Which of 10 crystals that contain sodium has a mean nearest-neighbour distance of 2.4862 Å, within 0.0400 Å? Candidates are calculated one at a time with SevenNet-0 using SevenNet.

Below is the mean atomic mass of each candidate, known before the search.

```
candidate            mean atomic mass (u)
NaTaO3 (R-3c)                          50
Na3LiH8Cl4O4 (C2/m)                    14
NaSn2BiO6 (P4mm)                       57
Na3ScI6 (Fm-3m)                        88
K3NaW2O6 (P-3)                         50
NaBiO2 (R-3m)                          66
Na2MnZnBi2 (P-4m2)                     97
NaBiSeS (Pmn2_1)                       86
NaCaO2 (P4/mmm)                        24
NaCa (P4/mmm)                          32
```

Among crystals that contain sodium, a higher mean atomic mass usually goes with a larger mean nearest-neighbour distance. The search uses this to pick the next candidate. Candidate one is NaSn2BiO6. Its calculated mean nearest-neighbour distance is 2.1270 Å. This is too low. So a crystal with a higher mean atomic mass is next: NaBiSeS, with 86 u. It gives 2.8676 Å. By a straight line through the last two results, the target lies near a mean atomic mass of 71 u. The next candidate is NaBiO2, with 66 u. It gives 2.4657 Å. The result is within the tolerance of the target. This crystal is the answer, found after three runs.